This search looks for the strain along [0001] under uniaxial stress that brings the uniaxial stress of GdGa3O6 (R3) to −1.835 GPa within 0.400 GPa, using UPET with PET-OMat-S. You can choose from -2.4, -1.2, +1.2 and +2.4 %. Other settings cannot be run.

To begin, we calculate at +2.4 %. The result is 4.020 GPa. We know that more stretching needs more tensile stress. With the current value too high, the workflow steps to −1.2 % and obtains −2.081 GPa. This is within the tolerance of the target, so the search stops here.